# Searching crystals that contain strontium for a chosen band gap

We look for the crystal among 15 crystals that contain strontium whose band gap is 4.721 eV, within 0.400 eV, and calculate the band gap of one candidate at a time with PBE0 in VASP. The structures we use had previously been relaxed with a different method, PBE.

Each candidate's mean atomic mass is known in advance, as the following table shows.

```
candidate      structure  mean atomic mass (u)
SrCa2F6           I4/mmm                 31.31
Sr2ZrTiO6           I4/m                 41.03
K5Sr2As3          I4/mmm                 59.55
BaSrTi2O6          Fm-3m                 41.67
K5Sr2Bi3          I4/mmm                 99.77
Sr6SnPbO2         P4/mmm                 88.36
SrCaTi2O6           Cmcm                 31.94
Sr2TiPbO6         P4/mmm                 52.63
Ba3Sr3Sn2S2        P-4m2                 97.64
Sr4ZrHfTi2O12     I4/mmm                 45.40
SrCaF4            P4/mmm                 33.95
BaSrTi2O6         P4/mmm                 41.67
Ba2SrTi3O9          Pmm2                 43.32
SrMg2N2            P-3m1                 32.85
Sr2TiSnO6           I4/m                 43.78
```

For crystals that contain strontium, earlier results link a higher mean atomic mass to a smaller band gap in most cases, and the search relies on this link.

For the first candidate, K5Sr2Bi3, the calculation gives 1.025 eV. Since the value is too low, the search moves to K5Sr2As3, whose mean atomic mass is lower at 59.55 u. Its result is 1.381 eV. The result falls short of the target. We turn to a crystal with a lower mean atomic mass, SrCa2F6 with 31.31 u, and obtain 9.702 eV. The linear estimate from the two latest results points to a mean atomic mass near 48.21 u. The closest remaining candidate is Sr4ZrHfTi2O12, at 45.40 u, which yields 4.563 eV. This crystal fits the target of 4.721 eV, and the search concludes after four runs in total.